## Search over biaxial strain in the (0001) plane for a chosen volume per atom of NbSe2 (P6_3/mmc)

The question is which biaxial strain in the (0001) plane brings the volume per atom of NbSe2 (P6_3/mmc) to 20.269 Å³, within 0.030 Å³. Each run uses PBE+D3(BJ) in VASP. Runs can be made at -1, -0.5, 0, +0.5 and +1 % and at no other settings.

Run one: 0 %, with 20.597 Å³. The current value is too high. As stretching a crystal usually gives it more volume, the search steps to -1 % and obtains 20.280 Å³. The result lies within tolerance, and the search is complete after two runs.